**Which of the crystals of two elements reaches the target band gap**

Among 8 crystals of two elements, we look for a band gap of 6.94 eV, within 0.10 eV, and run LDA in GPAW on one candidate at a time. The crystal structures stem from an earlier r2SCAN+D3(BJ) relaxation.

The following table lists the mean atomic mass, known beforehand for every candidate.

| candidate | structure | mean atomic mass (u) |
|---|---|---|
| InTe | R3m | 121.21 |
| OsO4 | C2/c | 50.85 |
| CO2 | Cmce | 14.67 |
| NbTe2 | C2/m | 116.04 |
| SnCl4 | P2/c | 52.10 |
| WSe2 | R3m | 113.93 |
| PI5 | P4/nmm | 110.91 |
| TeBr4 | I4_1/amd | 89.44 |

The search draws on earlier results for crystals of two elements, in which the band gap is mostly smaller where the mean atomic mass is higher.

We begin with SnCl4, which gives 2.23 eV. Since the value lies below the target, we choose a lower mean atomic mass and calculate CO2 (14.67 u), which gives 6.92 eV. This crystal is the one the search looks for, so it ends here.